My question here is simple: what biaxial strain in the (0001) plane brings the density of AlB5N6 (R32) to 2.376 g/cm³, give or take 0.009 g/cm³? To find out, I ran PBE+D3(BJ) calculations in VASP. The settings available to me were limited to -2, -1, 0, +1 and +2 %.

At 0 %, the result is 2.402 g/cm³. So far the value was too high. It is well established that stretching a crystal usually lowers its density, so the next setting to try was +2 %, and it gave 2.311 g/cm³. Drawing a straight line through the last two results, I expect the target near +0.6 %. I ran the closest available setting, +1 %, and got 2.356 g/cm³. Neither 0 % nor +1 % comes close enough, even though these neighbouring settings bracket the target of 2.376 g/cm³. Of the two, +1 % gets nearer, with 2.356 g/cm³. Drawing a straight line between their results, I estimate the target would be reached at about +0.6 %.

The table below lists every run I have just described, in the order in which I carried them out.

```
strain (%)  density (g/cm³)
0                     2.402
2                     2.311
1                     2.356
```